### Finding a target minimum direct gap among crystals that contain bismuth

Which of 10 crystals that contain bismuth has a minimum direct gap of 2.916 eV, within 0.080 eV? This is answered by calculating the minimum direct gap of one candidate at a time, with revPBE in Quantum ESPRESSO. The crystal structures had been relaxed with PBE before these calculations were made. The search uses the mean atomic mass of each candidate, already known and given in this table.

```
candidate	structure	mean atomic mass (u)
LaAl2BiO6	I-42m	49.8
TaPb2BiO6	Fm-3m	90.0
NaBiS2	R-3m	74.0
TaPb2BiO6	Amm2	90.0
LaScBi2O6	R3	69.8
RbBiF6	R-3	51.1
Bi4PClO4	C2/m	96.6
La2AlBiO6	P-6m2	61.0
ScBiO3	R3c	60.4
La2InBiO6	P-6m2	69.8
```

Within crystals that contain bismuth, previous results show an opposite trend between the two properties: as the mean atomic mass increases, the minimum direct gap mostly decreases. The next candidate is chosen with this in mind. The first candidate is NaBiS2, and its minimum direct gap comes out as 1.704 eV. The last result is too low, so a crystal with a lower mean atomic mass is next: RbBiF6, whose mean atomic mass is 51.1 u. It gives 2.965 eV. This is the crystal that was looked for, found after two runs.